Among 10 crystals that contain thorium, we looked for a minimum optical phonon frequency of 127 cm⁻¹, within 4 cm⁻¹. The minimum optical phonon frequency was computed with r2SCAN in VASP for one candidate at a time. The table below lists the volume per atom of each candidate from earlier calculations.

| candidate | structure | volume per atom (Å³) |
|---|---|---|
| ThAl2Au2 | P4/nmm | 20.10 |
| ThTi2O6 | C2/m | 12.93 |
| Th2BiN2 | I4/mmm | 23.43 |
| ThGa2 | I4_1/amd | 22.15 |
| ThB6 | Pm-3m | 9.91 |
| ThOs2B2 | Fddd | 15.22 |
| ThPt2Si2 | I4/mmm | 17.97 |
| ThTiB4 | Cmmm | 11.44 |
| ThRu2 | cubic Laves | 18.59 |
| Th2In | I4/mcm | 30.85 |

For crystals that contain thorium, earlier results show that the minimum optical phonon frequency is mostly lower where the volume per atom is larger. The search made use of this.

1. The first calculation, for ThGa2, gives 55 cm⁻¹.
2. To raise the result, we chose ThTi2O6, whose volume per atom is smaller (12.93 Å³). This gives 114 cm⁻¹.
3. A straight line through the last two results puts the target at a volume per atom of about 10.90 Å³. Of the remaining candidates, ThTiB4 comes nearest (11.44 Å³). It gives 127 cm⁻¹.

This is the crystal that was sought.